### Setting the volume per atom of Co4Si3Ge (R3) through the biaxial strain in the (0001) plane

The question here is at which biaxial strain in the (0001) plane the volume per atom of Co4Si3Ge (R3) reaches 10.90 Å³, within 0.02 Å³. I answered it with r2SCAN calculations in VASP 6.6.1. I should say that runs are possible at -1.5, -0.75, 0, +0.75 and +1.5 % and at nothing in between.

At -0.75 %, the first calculation gave 10.79 Å³. The value so far is too low. Since stretching a crystal usually gives it more volume, the next setting belongs on the side that corrects this, so I tried +0.75 %, which gives 10.99 Å³.

A straight line through the last two runs reaches the target at about +0.08 %. The nearest setting available is 0 %, which gave 10.89 Å³. That meets the target within the tolerance, so there was no need to go further. In all, the search used three runs.

Here are all the runs described above, in the order I made them.

| strain (%) | volume per atom (Å³) |
|---|---|
| -0.75 | 10.79 |
| 0.75 | 10.99 |
| 0 | 10.89 |